# Finding the biaxial strain in the (0001) plane that gives HgPbTe2 (R3m) the mean nearest-neighbour distance we want

We want the biaxial strain in the (0001) plane at which the mean nearest-neighbour distance of HgPbTe2 (R3m) reaches 2.933 Å, within 0.002 Å, and we find it with PBE+D3(BJ) calculations in VASP. The settings we can actually compute are 0, +1.2, +2.4 and +3.6 %, and that is the full list.

Our first try is at 0 %, and it comes out at 2.902 Å. Right now we are too low. Here the physics helps: stretching a crystal usually moves its atoms apart. That points us to +1.2 %, which gives 2.917 Å.

The linear estimate from the last two runs puts the target at about +2.5 %. So we go to +2.4 %, the nearest setting we have, which gives 2.932 Å. That falls inside the tolerance around the target, and we are done after three runs.

Let's put every run in one table, in the order we made them.

```
strain (%)  mean nearest-neighbour distance (Å)
0                                         2.902
1.2                                       2.917
2.4                                       2.932
```